Using r2SCAN+D3(BJ) in VASP 6.6.1, I went through 8 crystals of space group P-31m one at a time to find one with an effective hole mass of 0.54 mₑ, allowing 0.02 mₑ.

For each candidate, the band gap from earlier calculations is shown in the table.

| candidate | band gap (eV) |
|---|---|
| GeBiTe3 | 0.51 |
| Zr2PtS6 | 1.47 |
| HfPt2S6 | 1.25 |
| SiBiTe3 | 0.97 |
| Zr2HfS6 | 1.22 |
| ZrPt2S6 | 1.20 |
| GeSn2Se6 | 0.63 |
| ScSiTe3 | 0.83 |

Among crystals of space group P-31m, earlier results showed band gap and effective hole mass mostly rising together: a larger band gap usually meant a larger effective hole mass. This guided the choice. The first candidate was Zr2HfS6, and its effective hole mass came out as 0.79 mₑ. The result was above the target, so the next candidate needed a smaller band gap. I chose ScSiTe3 (0.83 eV), which gave 0.30 mₑ. The last two points, on a straight line, pointed to a band gap of about 1.02 eV. Among the remaining crystals, SiBiTe3 with 0.97 eV was closest. It gave 0.66 mₑ. After three runs, I stopped the search with nothing found. The target was 0.54 mₑ. The results and the search rule put the wanted band gap between 0.83 eV and 0.97 eV, and no candidate left untried had a band gap there. The nearest we got was SiBiTe3, with 0.66 mₑ.